# Finding the biaxial strain in the (0001) plane at which TiS2 (CdI2 type) has the volume per atom we want

Which biaxial strain in the (0001) plane brings the volume per atom of TiS2 (CdI2 type) to 18.32 Å³? We accept anything within 0.07 Å³. To find out, we run PBE+D3(BJ) in VASP. Nothing between the listed points is computed. The available settings are -1.5, 0, +1.5 and +3 %.

At 0 %, the first run gives 17.93 Å³. The value came out too low. What we know is that stretching a crystal usually gives it more volume. So +1.5 % is the sensible next step. It gives 18.36 Å³.

This is close enough to 18.32 Å³. We are done, after two runs. For exactly 18.32 Å³, interpolation between the runs points to about +1.36 %.